I searched 15 crystals that contain niobium for a mean nearest-neighbour distance of 1.82 Å, allowing 0.03 Å. The calculations were made with PBEsol in VASP 6.6.1, one candidate after another. For all candidates the mean atomic mass was already available, as follows:

```
candidate	structure	mean atomic mass (u)
Nb2SnPb3O9	P4/mmm	71
HfTiNbVN4	P2/m	53
LuNbO4	P2/c	55
Ti2NbCo8Cu	Pmm2	60
NbPb2BiO6	I4/m	81
TiNbAlO6	P4_2nm	29
Nb3Si3C5	Cm	38
NbIr3	Cu3Au type	167
NbW2Mo	P2/m	139
Li2NbVO6	Amm2	25
Ti2NbVO8	Cm	31
TaNb2VAs2P2	Pmm2	79
NbSe2F	P4/mmm	67
Ba2NbVO6	P4/mmm	51
Sr3ScNbO7	I4mm	43
```

Earlier results for crystals that contain niobium show that those with a higher mean atomic mass mostly have a larger mean nearest-neighbour distance. I used this to guide the choice of candidates.

The first calculation, for Nb2SnPb3O9, gave 2.18 Å. This value is too high. A lower mean atomic mass was called for, so I chose Li2NbVO6, at 25 u, which gave 1.82 Å. This is the crystal I was looking for, so the search ends here.